The target is a density of 4.765 g/cm³, within 0.200 g/cm³, and the candidates are 11 crystals of space group I-4m2. Calculations with PBEsol in Quantum ESPRESSO 7.5 are run for one candidate after another.

Each candidate's mean atomic mass is already known. The table below lists these values.

| candidate | mean atomic mass (u) |
|---|---|
| AlB2N3 | 15.1 |
| Ga3SbP2 | 65.5 |
| SiC | 20.0 |
| Mg2TaBiN4 | 61.8 |
| ZrHfSiGeO8 | 41.5 |
| Zr4CN2 | 57.8 |
| Al2InAs2P | 58.3 |
| YSc2AlN4 | 32.7 |
| In3SbP2 | 88.0 |
| TaAl2Ni | 73.4 |
| Al3SbP2 | 44.1 |

Earlier results for crystals of space group I-4m2 show that those with a higher mean atomic mass mostly have a higher density. The next candidate is chosen with this in mind.

Starting with SiC, the calculated density is 3.160 g/cm³. Because the value is too low, the search turns to ZrHfSiGeO8, which has a higher mean atomic mass (41.5 u). The calculation gives 6.167 g/cm³. The last two results, joined by a straight line, meet the target at a mean atomic mass of about 31.5 u. Of the remaining crystals, YSc2AlN4 (32.7 u) is closest. It gives 4.737 g/cm³. This crystal is the one that was looked for, so the search ends here.